This search finds the share of Ga replaced by In for which AlGa (Pm) reaches a density of 4.86 g/cm³, with a tolerance of 0.03 g/cm³. Runs use r2SCAN in the unnamed plane-wave code. Runs are possible only at 0, 25, 50, 75 and 100 %.

At 25 %, the result is 5.00 g/cm³.

The value is above target. To find the direction, the next run is at 75 %: 5.35 g/cm³.

A linear estimate from the last two runs puts the target at about 5 %. The run at 0 %, the closest setting, gives 4.85 g/cm³.

With this result inside the tolerance, the search ends. It took three runs.